# Finding the share of Hf replaced by Nb at which SrHfO3 (Pnma) reaches a wanted lattice parameter c

This search targets a lattice parameter c of 5.775 Å (within 0.001 Å) for SrHfO3 (Pnma), varying the share of Hf replaced by Nb. All runs use SevenNet-0 in SevenNet 0.13.0. Runs can be performed at 0, 25, 50, 75 and 100 %, but not at any intermediate setting.

Our first run is at 0 % and gives 5.797 Å. Starting from an extreme setting, the first result came out too high. This leaves the settings on one side only, and the next run, with 50 %, yields 5.782 Å. By a linear estimate the target lies near 73 %. The nearest setting we can use is 75 %, which gives 5.775 Å. That result meets the target of 5.775 Å within the tolerance, and we stop after three runs.